Search among crystals that contain nickel for a target maximum atomic spin moment

The task is to find which of 11 crystals that contain nickel has a maximum atomic spin moment of 2.569 μB, within 0.090 μB. The maximum atomic spin moment is calculated for one candidate at a time with vdW-DF-cx in SIESTA. The input structures were relaxed with PBE prior to this work. Values of density of states near the Fermi level for each candidate, from earlier calculations, are listed below.

```
candidate,DOS within 0.2 eV of the Fermi level (states/eV per atom)
MnNi3 (Cu3Au type),1.1
Fe3Ni4Hg (Pmmm),0.8
Ni3Pt2 (C2/m),1.5
CoNiPt (P2/m),1.2
Mn3Ni3Ge2 (Amm2),1.0
FeNi (WC type),0.9
NiPd (Pmmn),1.7
CoNiPt (Imm2),1.0
TiAlCoNi (P4mm),1.0
Fe3Ni2 (Immm),0.9
CrNiC2O6 (R-3),0.5
```

Earlier results show that maximum atomic spin moments of crystals that contain nickel mostly fall as their densities of states near the Fermi level rise. The choice of candidates follows this.

1. CrNiC2O6 is calculated first and gives 3.266 μB.
2. Since the value is above the target, Fe3Ni4Hg is chosen next for its higher density of states near the Fermi level of 0.8 states/eV per atom. It yields 2.830 μB.
3. Too high. Moving to a higher density of states near the Fermi level, the next run is FeNi (density of states near the Fermi level 0.9 states/eV per atom), with a result of 2.480 μB.

This crystal is the one sought, and the search ends.